Out of 9 films that contain indium, the search looks for one with a surface energy of 0.583 J/m² ± 0.020 J/m². Each candidate is calculated in turn with PBE in the unnamed code. Values of mean nearest-neighbour distance from earlier calculations are available for all candidates and are shown here.

```
candidate          crystal structure    film  mean nearest-neighbour distance (Å)
InP(110)                 zinc blende  10.5 Å                               2.5603
GaIn4P5(11-20)                   R3m   6.2 Å                               2.4992
InGaZnO4(11-20)                  R3m   6.7 Å                               1.9576
Ga3InN4(010)                      Cm   6.6 Å                               1.9274
GaInAsP(11-20)                   R3m  10.4 Å                               2.4432
AlInCu2O4(11-20)               P-3m1   4.7 Å                               1.8675
Ga5InAs3P3(10-10)               P31m  18.1 Å                               2.4172
InAgSe2(110)                   I-42d  13.1 Å                               2.6100
In3AsP2(11-20)                  P3m1   8.5 Å                               2.5731
```

The search draws on a tendency seen in earlier results for films that contain indium, where those with a larger mean nearest-neighbour distance mostly have a lower surface energy.

The first candidate is GaIn4P5(11-20), with a surface energy of 0.622 J/m².

To bring the result down, a crystal with a larger mean nearest-neighbour distance is chosen, namely InP(110) at 2.5603 Å, and it yields 0.594 J/m².

This value lies within the tolerance, which identifies the crystal sought. The search stops after two runs.